# Share of Cd replaced by Zn as a handle on the lattice parameter a of CdCN2 (R-3m)

For CdCN2 (R-3m), we want the share of Cd replaced by Zn that gives a lattice parameter a of 3.285 Å within 0.020 Å. Calculations with MS-B86bl in VASP settle this. We can run the calculations at 0, 33.3, 66.7 and 100 %, and at no other settings.

The first run, at 66.7 %, gives 3.398 Å. We are above the target and cannot yet tell which way to move, so we run at 33.3 %. The result is 3.513 Å. A linear estimate from the last two runs puts the target near 100 %. We run at 100 %, the closest setting available, and get 3.297 Å. The result lies within the tolerance, and the search is done after three runs.